Here it is shown how one of 15 crystals that contain nitrogen can be found with a density within 0.4 g/cm³ of 7.9 g/cm³. Each calculation is made with r2SCAN in VASP and covers a single candidate. The table below gives the known mean atomic mass of all candidates.

| candidate | structure | mean atomic mass (u) |
|---|---|---|
| TiNb2MoN4 | P3m1 | 48.2 |
| Al5P4N | Imm2 | 27.3 |
| HfTiCN | Pm | 63.1 |
| Al4As2PN | R3m | 37.8 |
| Sr2HgN2 | I4/mmm | 80.8 |
| HfZnN2 | P3m1 | 68.0 |
| Ga6AsN5 | P31m | 46.9 |
| AlIn3Sb3N | P3m1 | 93.8 |
| Si3Ge3N8 | Imm2 | 29.6 |
| Ta5NbN3 | Cm | 115.5 |
| HfW3N4 | C2/m | 98.3 |
| Zr2Hf4CN5 | Cm | 81.5 |
| Hf4CN3 | R-3m | 96.0 |
| Sc3Al3Ga2N8 | Cm | 29.2 |
| Sc2GaN3 | I4/mmm | 33.6 |

In earlier results for crystals that contain nitrogen, crystals with a higher mean atomic mass mostly showed a higher density. Candidates are therefore picked with this trend in mind.

The first candidate is Ta5NbN3, for which a density of 14.4 g/cm³ is obtained. The result lies above the target. For this reason HfZnN2 is taken next, as its mean atomic mass is lower (68.0 u). A value of 9.4 g/cm³ is obtained. The next candidate is chosen with a straight line through the last two results, which meets the target at a mean atomic mass of about 53.8 u. This is closest to TiNb2MoN4 (48.2 u), which gives 7.7 g/cm³. The crystal that was sought has thus been found.